The aim is to identify, among 10 crystals of space group Amm2, a crystal with a density within 0.300 g/cm³ of 4.611 g/cm³. The density is obtained with PBE in Quantum ESPRESSO for a single candidate at a time.

The following table gives the mean atomic mass of every candidate, which is available beforehand:

```
candidate    mean atomic mass (u)
BaSrRu2O6                      52
Hf3VCN3                        80
Sc2ZrRu3P3                     64
Hf3CoRu2As3                   113
PbTiO3                         61
Fe4O3F5                        31
Au2PbAsP                      141
AlB3SbP3                       34
Ga2In6Te7S                    110
KNbO3                          36
```

Earlier results for crystals of space group Amm2 show that those with a higher mean atomic mass mostly have a higher density. This guides the choice of candidates.

Starting with Hf3VCN3, one obtains a density of 11.774 g/cm³.

Since the value is too high, AlB3SbP3 is calculated next, its mean atomic mass (34 u) being lower. The result is 3.731 g/cm³.

On a linear estimate from the two most recent results, the target corresponds to a mean atomic mass near 39 u. The closest remaining candidate is KNbO3, at 36 u. Its result is 4.456 g/cm³.

The search thus ends with this crystal, whose value matches the target of 4.611 g/cm³ within the tolerance.